### The band gap of GaIn4As2P3 (Cm) and the share of In replaced by Al needed to hit the target

The question was what share of In replaced by Al brings the band gap of GaIn4As2P3 (Cm) to 1.25 eV, give or take 0.06 eV. I searched for the answer with PBE in GPAW 26.7.0. The atomic positions and cells were taken from a prior PBEsol relaxation. Any run I do has to be at one of 0, 25, 50, 75 and 100 %, as no other settings are possible.

Starting at 25 %, I got a value of 0.29 eV. That is too low, and from one run I couldn't tell which way to go, so I tried 50 % next. It gave 0.71 eV. Following a straight line through the last two results, I expected the target near 82 %. So I tried 75 %, the nearest setting, and got 1.02 eV. A straight line through the last two runs reaches the target at about 94 %. The nearest setting I could use was 100 %, and it gave 1.28 eV. That falls within the tolerance, so I did not need further runs. It took four runs in all.